Among 13 crystals of three elements, we want one whose band gap comes to 4.21 eV, within 0.20 eV. The calculations use mBJ in VASP, one candidate at a time. The crystal structures themselves come from an earlier relaxation with PBEsol, a separate method. We already have the mean atomic mass for all candidates, as listed here:

\begin{tabular}{lr}
\hline
candidate & mean atomic mass (u) \\
\hline
Si2SnC3 (I-4m2) & 35.2 \\
TaAlO4 (P2\_1) & 45.3 \\
SiGeO4 (I-4m2) & 27.5 \\
MgGeAs2 (Pna2\_1) & 61.7 \\
Al3InSb4 (Amm2) & 85.4 \\
CuInS2 (I-42d) & 60.6 \\
SnTeO4 (Cmmm) & 51.7 \\
ScNiSb (half-Heusler) & 75.1 \\
KScO2 (R-3m) & 29.0 \\
LaAlO3 (Imma) & 42.8 \\
Y3CF5 (P-62m) & 41.5 \\
ZrGe3O8 (C2/m) & 36.4 \\
PbPTe3 (P2\_1/c) & 124.2 \\
\hline
\end{tabular}

Earlier results tell us something useful about crystals of three elements: when the mean atomic mass is higher, the band gap is mostly smaller. This guides which candidate we pick.

For Al3InSb4, the first one we try, the band gap is 1.35 eV. To bring the value up, we go to a crystal with a lower mean atomic mass: LaAlO3, at 42.8 u. This gives 4.51 eV. With a straight line through the last two results, the target should be at a mean atomic mass of about 46.8 u. Nearest to that among the rest is TaAlO4, at 45.3 u, which gives 4.30 eV. This crystal matches the target of 4.21 eV, so we are done after three runs.